Which strain along [0001] under uniaxial stress gives CuI (wurtzite) the minimum direct gap I wanted

The question is at which strain along [0001] under uniaxial stress the minimum direct gap of CuI (wurtzite) reaches 1.41 eV, within 0.01 eV. I answered it with MS2 calculations in GPAW. For this I'm restricted to runs at 0, +1, +2 and +3 %.

At 0 % the first calculation gives 1.47 eV. With the first run placed at one end of the range of settings and its result too high, all remaining candidates lie on a single side. Among them, +1 % comes next, and it gives 1.44 eV. Linearly, the last two runs point to about +2.0 %. I used +2 %, the nearest available setting, which comes out at 1.40 eV. That meets the target within the tolerance, after three runs.

To sum up, here is each run in the sequence I carried them out:

```
strain (%),minimum direct gap (eV)
0,1.47
1,1.44
2,1.40
```